## Crystals of two elements: selection by density

This report covers a search among 11 crystals of two elements for a density of 5.2 g/cm³ within 0.1 g/cm³. Each candidate is calculated separately with HF in VASP. For guidance, the mean atomic mass of each candidate is known and tabulated here.

| candidate | structure | mean atomic mass (u) |
|---|---|---|
| MgO | WC type | 20.2 |
| CdTe | zinc blende | 120.0 |
| NbSi | CsCl type | 60.5 |
| InAs | zinc blende | 94.9 |
| SiTe | P6/mmm | 77.8 |
| MgS | WC type | 28.2 |
| ZnO | CsCl type | 40.7 |
| SrO | rock salt | 51.8 |
| NiO | zinc blende | 37.3 |
| BP | zinc blende | 20.9 |
| SiF | CsCl type | 23.5 |

Earlier results for crystals of two elements show that those with a higher mean atomic mass mostly have a higher density. This guides the choice of candidates. MgS is calculated first and gives 2.4 g/cm³. Since the result is below target, InAs is chosen for its higher mean atomic mass of 94.9 u. It gives 5.4 g/cm³. The value exceeds the target. Next is SiTe, which has a lower mean atomic mass (77.8 u). Result: 5.2 g/cm³. The value agrees with 5.2 g/cm³ within tolerance, which identifies this crystal as the one being searched for.